### Finding the biaxial strain in the (001) plane that gives Si3GeO8 (Cmmm) a chosen maximum zone-centre phonon frequency without LO shift

We want to find the biaxial strain in the (001) plane at which Si3GeO8 (Cmmm) has a maximum zone-centre phonon frequency without LO shift of 932 cm⁻¹, within 3 cm⁻¹. To find it, we use calculations with PBEsol, carried out in VASP. Calculations are available only at the following settings: -1.6, -0.8, 0, +0.8 and +1.6 %.

We start at 0 % and obtain 900 cm⁻¹.

This lies below the target. To learn which way the value moves, we add a run at +1.6 %, and it gives 870 cm⁻¹.

A straight line through the last two runs reaches the target at about −1.71 %. The nearest available setting is −1.6 %, which gives 934 cm⁻¹.

That is close enough to 932 cm⁻¹, and the search stops after three runs.